To find the share of Al replaced by In that brings the volume per atom of Al2O3 (R-3c) to 12.88 Å³, within a tolerance of 0.20 Å³, a sequence of PBEsol calculations was run with VASP 6.6.1. In practice this question can only be addressed at 0, 25, 50, 75 and 100 %, since these are the only settings at which runs are possible.

At 50 %, the initial calculation yields 10.21 Å³.

Being too low, the value calls for a second run to find the direction, and at 100 % this yields 12.79 Å³. The result is therefore close enough to the target, and the search concluded after two runs.